Screening crystals of space group R3m that contain phosphorus for a crystal with a given elastic constant C33

We screen 10 crystals of space group R3m that contain phosphorus for an elastic constant C33 of 105.37 GPa, allowing 5.00 GPa, with sequential PET-OMAD-S calculations in UPET. The table below gives the mean nearest-neighbour distance of every candidate from earlier calculations.

| candidate | mean nearest-neighbour distance (Å) |
|---|---|
| CdGeSbP | 2.524 |
| CdSiSbP | 2.462 |
| LiAlPBr | 2.358 |
| Al5As2PN2 | 2.127 |
| In5SbAs2P2 | 2.602 |
| In5As2PN2 | 2.355 |
| Ga5As2PN2 | 2.151 |
| B5As2PN2 | 1.755 |
| GaInAsP | 2.427 |
| Ga2In2Sb3P | 2.585 |

The choice of candidates follows a trend seen in earlier results for crystals of space group R3m that contain phosphorus. In these, a larger mean nearest-neighbour distance usually comes with a lower elastic constant C33.

For In5As2PN2, the first candidate, the calculation gives 142.72 GPa.

This is too high, so we turn to a crystal with a larger mean nearest-neighbour distance: GaInAsP, with a mean nearest-neighbour distance of 2.427 Å, gives 127.71 GPa.

A straight line through the last two results puts the target at a mean nearest-neighbour distance of about 2.534 Å. Of the remaining candidates, CdGeSbP comes closest (2.524 Å) and gives 91.00 GPa.

From a straight line through the two most recent results, the target corresponds to a mean nearest-neighbour distance of about 2.486 Å. The closest remaining crystal is CdSiSbP (2.462 Å), with a result of 104.21 GPa.

This crystal fulfils the criterion, which concludes the search.